Search over pressure for ZrHfSiO6 (P2): the lattice parameter c should come to 5.7016 Å within 0.0030 Å. Calculations: PBEsol, SIESTA. Runs are limited to 0, 0.5, 1, 1.5 and 2 GPa.

The first run, at 0.5 GPa, gives 5.7135 Å.

Current value: too high. It is known that pressure usually shortens the lattice parameters. This points to 1 GPa as the next setting, and it gives 5.7000 Å. That lies close enough to the target of 5.7016 Å, and the search stops here after two runs.